The Debye temperature of crystals of space group P3m1: a targeted search

Which of 15 crystals of space group P3m1 has a Debye temperature of 456 K, within 20 K? The candidates are calculated one by one with PET-OMAD-S in UPET 0.3.1. The following table lists the mean nearest-neighbour distance of the candidates, taken from earlier calculations.

```
candidate    mean nearest-neighbour distance (Å)
AlGaIn2N4                                 1.9757
Ge2SnPb                                   2.6786
InCuAu2                                   2.7148
Al2Ga4As3P3                               2.3900
CaMgTe2                                   2.8467
ZrHfTiN3                                  2.1868
InAg2Au                                   2.8690
Si2Ge                                     2.3736
Si4Ge3Sn2C3                               2.1319
In3AsPN                                   2.3768
Zn3Hg3TeS5                                2.3979
MgCd2SeS2                                 2.5013
AlIn2SbP2                                 2.5047
Zn3Be3Se5S                                2.2786
CaGeBH                                    1.7231
```

In earlier results for crystals of space group P3m1, the mean nearest-neighbour distance and the Debye temperature mostly move in opposite directions: a larger mean nearest-neighbour distance goes with a lower Debye temperature. This is used to select candidates.

The search begins with Zn3Hg3TeS5, which gives 207 K. This is too low, so a crystal with a smaller mean nearest-neighbour distance is taken next: AlGaIn2N4, whose mean nearest-neighbour distance is 1.9757 Å. It gives 475 K. Having reached the target after two runs, the search ends with this crystal.